At which strain along [1-100] under uniaxial stress does the mean nearest-neighbour distance of ZnSnSbAs (R3m) come to 2.5821 Å, within 0.0005 Å? We settle this by calculations with PET-OMAD-S in UPET. Calculations are available only at the following settings: -2, -1, 0, +1 and +2 %.

The first run, at 0 %, gives 2.5812 Å.
With the result too low, we can rely on a simple physical fact: stretching a crystal usually moves its atoms apart. The setting that this suggests next is +1 %, and it gives 2.5824 Å.
The result lies within the tolerance of the target value, so no further runs are needed.
An interpolation between the runs places the exact value of 2.5821 Å at roughly +0.75 %.